## Finding the share of Ga replaced by Al that sets the mean nearest-neighbour distance of GaInN2 (R3m)

For GaInN2 (R3m), the share of Ga replaced by Al is changed until the mean nearest-neighbour distance is 2.00 Å, within 0.01 Å. All runs are done with PBEsol+D3 in SIESTA. Only the values 0, 33.3, 66.7 and 100 % can be sampled in the calculations.

At 100 %, the first run gives 1.95 Å. Run one used the outermost setting, and the value came out too low. The remaining settings are all on one side. The search moved to 33.3 %. This run gave 1.97 Å. The last change helped but fell short. At 0 %, further along, the result is 2.00 Å. The value is within the tolerance. No further runs are needed. The search took three runs.